At which biaxial strain in the (001) plane does the in-plane stress of MnO2 (rutile) come to 9.36 GPa, within 1.00 GPa? This is answered with calculations in the unnamed code, using PBEsol. Runs can be carried out at -2.4, -1.2, +1.2 and +2.4 % and at no other settings.

We begin with a run at -1.2 %. This gives -5.58 GPa. The last value was too low. It is known that more stretching needs more tensile stress. We therefore try +1.2 %. With this setting the result is 5.16 GPa. By a linear estimate, the target lies at about +2.1 %. We take the nearest available setting, +2.4 %. The result is 9.88 GPa. The result falls inside the tolerance. The search is complete.

The following table collects every run described so far. The rows follow the order of the calculations.

```
strain (%),in-plane stress (GPa)
-1.2,-5.58
1.2,5.16
2.4,9.88
```